## A screen of films with (11-20) faces for a chosen electron affinity

This search asks which of 11 films with (11-20) faces reaches an electron affinity of 3.984 eV, within 0.100 eV. The electron affinity is computed for a single candidate at each step, with HSE06@PBE in GPAW. We took structures that had already been relaxed with PBEsol. Earlier work has given us the band gap for all candidates, shown in the following table.

| candidate | crystal structure | film | band gap (eV) |
|---|---|---|---|
| Ga3AlN4(11-20) | P3m1 | 7.9 Å | 3.20 |
| Cd2PCl(11-20) | – | 9 Å, P at the surface | 1.67 |
| GaAlP2(11-20) | R3m | 3.9 Å | 2.80 |
| CdSe(11-20) | wurtzite | 8.6 Å | 2.37 |
| ZnGaPS(11-20) | R3m | 7.6 Å | 2.85 |
| K2BrCl(11-20) | R-3m | 4.5 Å | 5.39 |
| HfSiC2(11-20) | P6_3mc | 6.7 Å | 1.82 |
| MgO(11-20) | P6_3/mmc | 7.0 Å | 4.59 |
| ZnSe(11-20) | wurtzite | 8.0 Å | 3.19 |
| NaLiCl2(11-20) | R-3m | 7.5 Å | 6.06 |
| ZnHgS2(11-20) | R3m | 4.0 Å | 2.88 |

We let earlier results for films with (11-20) faces guide the choice. In those, the ones with a larger band gap mostly have a smaller electron affinity.

For NaLiCl2(11-20), the first candidate, we obtain 1.510 eV.

That is too low, so the next candidate should have a smaller band gap: CdSe(11-20), with 2.37 eV. It gives 4.003 eV.

That meets the target of 3.984 eV, and this crystal is the one we were after.